## Adjusting the pressure until Zn2CdHgS4 (Cm) has the wanted volume per atom

The task is to find the pressure at which Zn2CdHgS4 (Cm) has a volume per atom of 22.00 Å³, within 0.08 Å³. I use r2SCAN calculations in VASP for it. The available runs cover 0, 1.5, 3 and 6 GPa, with nothing in between.

The first run, at 0 GPa, gives 22.52 Å³.

So far the value comes out too high. I choose 1.5 GPa next because pressure lowers the volume per atom, and it gives 22.03 Å³.

This meets the target 22.00 Å³ within the tolerance, so no further runs are needed.